### Finding a crystal with a target effective hole mass among crystals that contain gallium

The task is to pick out, from 13 crystals that contain gallium, one that has an effective hole mass of 1.47 mₑ within 0.05 mₑ. We calculate the effective hole mass for a single candidate at a time with PBEsol, run in GPAW 26.7.0. It is important to know that the atomic positions and cell shapes came from an earlier relaxation with PBE.

For each candidate we also know the minimum direct gap from previous calculations. These values are collected in the following table.

<table>
<tr><th>candidate</th><th>structure</th><th>minimum direct gap (eV)</th></tr>
<tr><td>AlGa2As2P</td><td>Imm2</td><td>0.93</td></tr>
<tr><td>Y3Sc2GaN6</td><td>P3m1</td><td>0.98</td></tr>
<tr><td>GaAlSb2</td><td>Pmc2_1</td><td>0.34</td></tr>
<tr><td>Ga4AsP3</td><td>Cm</td><td>1.13</td></tr>
<tr><td>Ga5SbP4</td><td>Imm2</td><td>0.49</td></tr>
<tr><td>Ga7InAs3P5</td><td>Cm</td><td>0.75</td></tr>
<tr><td>Al4GaP5</td><td>I-4</td><td>2.00</td></tr>
<tr><td>AlGaBP3</td><td>C222_1</td><td>1.33</td></tr>
<tr><td>ScGaN2</td><td>P3m1</td><td>2.17</td></tr>
<tr><td>AlGaInP3</td><td>Imm2</td><td>1.30</td></tr>
<tr><td>AlGa5As6</td><td>C222</td><td>0.40</td></tr>
<tr><td>YSc2GaN4</td><td>P4mm</td><td>0.44</td></tr>
<tr><td>AlGa4P5</td><td>I-4</td><td>1.86</td></tr>
</table>

Earlier work on crystals that contain gallium shows a trend that helps here, since a larger minimum direct gap tends to come with a larger effective hole mass. Following this trend, we can pick the next candidate more sensibly.

The first candidate is ScGaN2, and the calculation gives an effective hole mass of 2.55 mₑ. Since the result is too high, the next candidate should have a smaller minimum direct gap. Ga4AsP3, at 1.13 eV, gives 0.18 mₑ. From a linear estimate based on the last two results, the target lies at a minimum direct gap of about 1.70 eV. Among those left, AlGa4P5 is nearest (1.86 eV) and gives 0.23 mₑ. To bring the value up toward the target, we pick a crystal with a larger minimum direct gap, namely Al4GaP5 with 2.00 eV. It yields 0.31 mₑ. At this point the search has come to an end without a match. Judging from the results so far and the rule that guided the search, the crystal we are looking for should have a minimum direct gap between 2.00 eV and 2.17 eV. However, none of the candidates we have not yet tried falls in that range, so there is nothing left to test. The closest result we obtained was that of ScGaN2, at 2.55 mₑ, after four runs in total.